## Dependence of the volume per atom of InN (wurtzite) on biaxial strain in the (0001) plane

The biaxial strain in the (0001) plane at which InN (wurtzite) attains a volume per atom of 16.38 Å³, within 0.02 Å³, is sought through calculations with PBE in VASP 6.6.1. Results are available solely for 0, +0.5, +1 and +1.5 %.

At 0 % the result is 16.09 Å³. With the current value too low, the search moves to +1 %, because stretching a crystal usually gives it more volume. This setting gives 16.29 Å³. By a straight line through the two latest runs, the target lies at about +1.45 %, so +1.5 % is next, giving 16.39 Å³. This is within the tolerance of the target, and the search ends.